Finding the thickness of a film with (11-20) faces that gives MgCd3Te2Se2 (P3m1) its target minimum direct gap

This search fixes the thickness of a film with (11-20) faces for which MgCd3Te2Se2 (P3m1) reaches a minimum direct gap of 1.35 eV, give or take 0.06 eV. Calculations: PBEsol, GPAW. Before these calculations, another method, PBE, relaxes the crystal structures. The only settings we can calculate are 4.5, 6.8, 9 and 11.3 Å.

Starting point 9 Å. Result: 1.61 eV. Above target, direction unknown. Second run at 6.8 Å: 1.81 eV.

The last change takes us further off. A run at 11.3 Å, on the other side, yields 1.36 eV. The result falls within the tolerance, and the search ends.